## Searching crystals of three elements for a target maximum zone-centre phonon frequency without LO shift

We look for a maximum zone-centre phonon frequency without LO shift of 211.2 cm⁻¹, within 6.0 cm⁻¹, among 10 crystals of three elements. One crystal is calculated at a time. The method is MACE-MPA-0, and the program is MACE.

Below is the mean atomic mass of each candidate, known before the search.

```
candidate  structure  mean atomic mass (u)
ZrSiN2        P4/mmm                  36.8
SrCuP       P6_3/mmc                  60.7
Na3BrCl2       P-6m2                  36.6
Ge2SnPb         Pmm2                 117.8
CaHfSi2         Amm2                  68.7
SrCaSb        I4/mmm                  83.2
Sc6In2O        Fm-3m                  57.3
InCuAg          I4mm                  95.4
AlInS3          C2/m                  47.6
CoAgSn2       Pmn2_1                 101.1
```

For crystals of three elements, earlier data link mean atomic mass and maximum zone-centre phonon frequency without LO shift in opposite directions. A higher mean atomic mass mostly comes with a lower maximum zone-centre phonon frequency without LO shift. The search follows this link. The search starts with ZrSiN2. The result is 515.9 cm⁻¹. The value is too high. The next crystal, Ge2SnPb, has a higher mean atomic mass of 117.8 u. The result is 204.6 cm⁻¹. This lies below the target. Next is CoAgSn2, whose mean atomic mass is lower, at 101.1 u. Its result is 209.9 cm⁻¹. This crystal is the one that was searched for.